This search looks through 12 films that contain nitrogen for an electron affinity of 3.97 eV, within 0.07 eV. I ran HSE06@PBE calculations in GPAW for one candidate after another. Before these calculations, I relaxed all structures with PBE. From earlier calculations I already have the band gap for every candidate, as shown in the following table.

| candidate | crystal structure | film | band gap (eV) |
|---|---|---|---|
| CaCN2(11-20) | R-3m | 5.6 Å | 3.5 |
| Al3As2N(100) | I-4m2 | 9.4 Å | 1.2 |
| Al3B3SbN5(11-20) | – | 9 Å, Sb at the surface | 1.9 |
| AlN(10-10) | P6_3/mmc | 11.5 Å | 2.9 |
| MgSiN2(11-20) | P3m1 | 7.8 Å | 3.0 |
| Si2CN4(100) | Aea2 | 11.1 Å | 5.1 |
| MgGeN2(100) | Pna2_1 | 11.1 Å | 2.5 |
| GaInN2(100) | Pmn2_1 | 5.1 Å | 1.5 |
| YInB2N4(010) | Cm | 7.2 Å | 2.2 |
| GaN(110) | zinc blende | 11.3 Å | 2.6 |
| Al2Ga2PN3(110) | Fmm2 | 4.8 Å | 1.8 |
| GaAlN2(100) | Pca2_1 | 11.0 Å | 3.3 |

To choose among the candidates, I rely on earlier results for films that contain nitrogen, which show that those with a larger band gap mostly have a smaller electron affinity. My first calculation was for AlN(10-10). It gave 2.60 eV. The result is below the target. Next came Al3As2N(100), with a smaller band gap of 1.2 eV, which gave 3.96 eV. This crystal is the one I was looking for.